Task: find which of 8 crystals of four elements has an effective hole mass of 2.88 mₑ, within 0.10 mₑ. Effective hole mass is calculated one candidate at a time with r2SCAN+D3(BJ) in the unnamed plane-wave code. Crystal structures were relaxed beforehand with PBE+D3(BJ).

Earlier calculations provide the following minimum direct gaps for the candidates.

```
candidate    structure  minimum direct gap (eV)
In6TeSe2S3          Cm                    0.783
ZrHfSn2S8           Pm                    1.460
SrHgPBr           Pmm2                    1.121
LiGeH3O3        Pna2_1                    4.419
CaMg2HgO4          R3m                    1.805
Bi3SbTe5Se          Cm                    0.374
Ga2In2TeSe3        R3m                    0.314
LiSiH3O3        Pna2_1                    5.440
```

The choice is guided by earlier results for crystals of four elements: where the minimum direct gap is larger, the effective hole mass is mostly larger as well.

The first candidate is ZrHfSn2S8, with an effective hole mass of 0.62 mₑ. LiSiH3O3 follows, chosen for its larger minimum direct gap of 5.440 eV. Result: 3.00 mₑ. To bring the value down, LiGeH3O3 (minimum direct gap 4.419 eV, so smaller) is tried: 2.86 mₑ. The result lies within the tolerance, so the search stops at this crystal.